Mean nearest-neighbour distance of CoCu (WC type) as a function of biaxial strain in the (11-20) plane

Calculations with SevenNet-l3i5 in SevenNet 0.13.0 were used to find the biaxial strain in the (11-20) plane that brings the mean nearest-neighbour distance of CoCu (WC type) to 2.4933 Å within 0.0010 Å. Within this data set, the setting takes the values -2.4, -1.6, -0.8 and 0 % only.

At 0 %, the first calculation yields 2.5023 Å. It is known that stretching a crystal usually moves its atoms apart. As the value so far is too high, the next run used -0.8 % and yielded 2.4927 Å. The result agrees with the target of 2.4933 Å within the tolerance, so no further runs were made. Exactly 2.4933 Å is expected at about -0.750 %, as interpolated between the runs.